I looked for the pressure that gives B2SbAs (R3m) a lattice thermal conductivity at 300 K of 305 W/(m K), allowing 2 W/(m K) either way. The calculations use PBEsol in VASP. The available runs cover 0, 2, 4 and 8 GPa and nothing in between.

At 0 GPa the result is 292 W/(m K). My first run used a setting at one end of the available range, and the value came out too low. That left only the settings on one side. I ran 4 GPa next, and it gave 319 W/(m K). From a straight line through the last two runs I expect the target near 1.9 GPa, so I go to 2 GPa, the closest available. The result is 306 W/(m K). That is close enough, so no further runs were needed.

For reference, here are all the runs from this entry, in the order they were made.

| pressure (GPa) | lattice thermal conductivity at 300 K (W/(m K)) |
|---|---|
| 0 | 292 |
| 4 | 319 |
| 2 | 306 |